Among 8 crystals of three elements, which one has a maximum zone-centre phonon frequency without LO shift of 814.2 cm⁻¹ to within 20.0 cm⁻¹? I find out by calculating candidates one by one with r2SCAN, in the unnamed code. From earlier calculations, the candidates have the volumes per atom shown here.

```
candidate,volume per atom (Å³)
Sc3GaO6 (R-3),11.6
TiZnIr2 (Heusler),14.1
In7Au4Sb (P-43m),24.1
ZrHf3O8 (P2/m),12.6
CuInS2 (I-42d),21.2
Li2GeO3 (Cmc2_1),10.6
CuPdSn2 (P-3m1),19.3
NbTlO4 (P2/c),12.8
```

For crystals of three elements, earlier results show that a lower maximum zone-centre phonon frequency without LO shift mostly comes with a larger volume per atom. This guides my choice among the candidates. The first candidate is CuInS2, and its maximum zone-centre phonon frequency without LO shift comes out as 319.9 cm⁻¹. That is too low, so I turn to a crystal with a smaller volume per atom: ZrHf3O8, whose volume per atom is 12.6 Å³. It gives 795.9 cm⁻¹. This crystal fits 814.2 cm⁻¹, and it ends the search after two runs.